## Search over biaxial strain in the (001) plane for a target minimum direct gap of HfNiSi (half-Heusler)

Goal: a minimum direct gap of 1.138 eV (tolerance 0.007 eV) for HfNiSi (half-Heusler), by adjusting the biaxial strain in the (001) plane. Method: PW91 in SIESTA 5.4.2. The available settings are limited to -2.25, -1.5, -0.75 and 0 %, and I have no runs at any other value.

I started at 0 % and obtained 1.180 eV. I started at the end of the available range and got a value that was too high. That leaves only the settings on one side, and I continued with -1.5 %, which gave 1.092 eV. From a straight line through the last two runs I expected the target near -0.72 %. The run at -0.75 %, the nearest setting, gave 1.137 eV. The result lies within the tolerance of the target, so no further runs are needed.

All of the runs above are summarized in the following table, in chronological order.

| strain (%) | minimum direct gap (eV) |
|---|---|
| 0 | 1.180 |
| -1.5 | 1.092 |
| -0.75 | 1.137 |